Which biaxial strain in the (0001) plane brings the band gap of LiPF6 (R-3) to its target value

At what biaxial strain in the (0001) plane does the band gap of LiPF6 (R-3) come to 7.62 eV, within 0.01 eV? To answer this, we ran calculations with PBE in Quantum ESPRESSO 7.5 at a sequence of settings. Our runs are restricted to 0, +1, +2 and +3 %, which means any answer must come from among these points.

At +2 %, the first calculation returned 7.52 eV. Since the value was below the target and one run alone gave no indication of direction, we tried 0 % next and obtained 7.62 eV. Since this is within the tolerance, the search was complete.